I want to find which of the 11 crystals that contain yttrium reaches a longitudinal speed of sound of 4.2 km/s, within 0.1 km/s. To answer this I calculate one candidate at a time with PET-OMAD-S in UPET.

The candidates and their mean nearest-neighbour distances, taken from earlier calculations, are listed below.

| candidate | structure | mean nearest-neighbour distance (Å) |
|---|---|---|
| Y2GaN3 | P3m1 | 2.0981 |
| YScSi2O7 | C2 | 1.7304 |
| YHg | CsCl type | 3.1728 |
| YVAl6 | Cmcm | 2.7647 |
| YB2 | P6/mmm | 2.1559 |
| YNb2V4Sn6 | C222 | 2.8138 |
| YInN2 | C2/m | 2.3478 |
| Y2ScInN4 | Cm | 2.2969 |
| YNiSb | half-Heusler | 2.7155 |
| Y3Cu2Au | P-3m1 | 2.9501 |
| La3YS4 | Pm-3m | 2.8620 |

Earlier results for crystals that contain yttrium show that those with a larger mean nearest-neighbour distance mostly have a lower longitudinal speed of sound. This relation guides the choice among the candidates. Starting with YVAl6, I obtain a longitudinal speed of sound of 6.8 km/s. The value lies above the target, which points to a larger mean nearest-neighbour distance. The next candidate is YHg, with 3.1728 Å, and it yields 3.2 km/s. A linear estimate from the last two results points to a mean nearest-neighbour distance near 3.0594 Å. The closest remaining crystal is Y3Cu2Au, at 2.9501 Å, which gives 4.0 km/s. The straight line through the last two results meets the target near a mean nearest-neighbour distance of 2.8944 Å, so I ran La3YS4, whose mean nearest-neighbour distance of 2.8620 Å is the closest left. It gives 4.5 km/s. Result: no match. Based on the results so far and the search rule, the crystal I am looking for should have a mean nearest-neighbour distance between 2.8620 Å and 2.9501 Å, but none of the untried candidates falls in that range. The closest was Y3Cu2Au, at 4.0 km/s. Total effort: four runs.